**Screening crystals that contain molybdenum by formation energy**

We look for the crystal among 10 crystals that contain molybdenum whose formation energy is 0.1845 eV/atom, within 0.0400 eV/atom, and calculate the formation energy of one candidate at a time with r2SCAN in the unnamed code. Previous calculations fix the mean nearest-neighbour distance of every candidate. The table below gathers these results.

| candidate | mean nearest-neighbour distance (Å) |
|---|---|
| Pt9Mo (P-6m2) | 2.7403 |
| ZrMoH2O6 (R-3) | 1.5598 |
| Mo3Ge (Pm-3n) | 2.5402 |
| WMo3N4 (Fmm2) | 2.1529 |
| Ti3Mo3SiGe2 (P-62m) | 2.5614 |
| IrMo (Pmma) | 2.7126 |
| MoSn2 (I4/mmm) | 2.8888 |
| WMo3 (P2/m) | 2.7290 |
| TiTaMoP3 (P3m1) | 2.4812 |
| Al3Mo5 (I4/mcm) | 2.5635 |

Earlier results for crystals that contain molybdenum show that those with a larger mean nearest-neighbour distance mostly have a higher formation energy, and this guides the choice of the next candidate.

1. The search starts with Mo3Ge, whose formation energy comes out at −0.1583 eV/atom.
2. The result falls short of the target. We turn to a crystal with a larger mean nearest-neighbour distance, Pt9Mo with 2.7403 Å, and obtain −0.0315 eV/atom.
3. Since the value is too low, the search moves to MoSn2, whose mean nearest-neighbour distance is larger at 2.8888 Å. Its result is 0.1630 eV/atom.

This crystal fits the target of 0.1845 eV/atom, and the search concludes after three runs in total.